We want the strain along [100] under uniaxial stress at which WMoO6 (P4/n) has a transverse strain of 0.23 %, within 0.01 %. To find it, runs are made with PBEsol in VASP. A run may be requested at -2, -1, +1 and +2 %, but not at any other setting.

At +1 %, the starting point, the result is -0.05 %.

As things stand the result is too low. We know that a crystal that is stretched in one direction usually shrinks across it, and this points towards -2 %. That setting gives 0.23 %.

This is within the tolerance of the target, and the search is complete.